# Screening crystals of space group R3 for a wanted band gap

Task: find which of 14 crystals of space group R3 has a band gap of 0.55 eV within 0.06 eV, calculating the band gap with PBEsol in Quantum ESPRESSO for one candidate at a time.

Each candidate's mean atomic mass is known beforehand and given below.

| candidate | mean atomic mass (u) |
|---|---|
| TaNb5P6 | 69.28 |
| Ga5InN6 | 45.62 |
| ZnCdGePbO6 | 55.36 |
| Li2MoSnO6 | 32.45 |
| NaNb2CuO6 | 36.83 |
| AlGaIn2Se6 | 80.02 |
| In2GeSnO6 | 51.70 |
| Li2Nb2S3O3 | 34.39 |
| Co6PdPtSi8 | 54.99 |
| Al2GaInSe6 | 71.23 |
| GaCuSiSnO6 | 37.61 |
| Ru4GeSn3 | 104.13 |
| InAgAu4 | 168.43 |
| Ga2InN3 | 49.38 |

The choice is guided by earlier results for crystals of space group R3: a higher mean atomic mass mostly means a smaller band gap.

For Li2MoSnO6, tried first, the band gap comes out at 2.21 eV. To come down, the search turns to a higher mean atomic mass: Ru4GeSn3 (mean atomic mass 104.13 u) yields 0.00 eV. A linear estimate places the target near a mean atomic mass of 86.29 u. Of the remaining candidates, AlGaIn2Se6 (80.02 u) is closest and yields 0.00 eV. Too low, hence In2GeSnO6, with mean atomic mass 51.70 u, which is lower. It gives 1.36 eV. By a straight line through the last two results, the target lies at a mean atomic mass of about 68.57 u, so TaNb5P6 (69.28 u) is next: 0.00 eV. Linear estimate from the last two results: mean atomic mass about 62.17 u. Closest remaining: ZnCdGePbO6 at 55.36 u, result 0.54 eV. This matches 0.55 eV within the tolerance, so this crystal is the one looked for.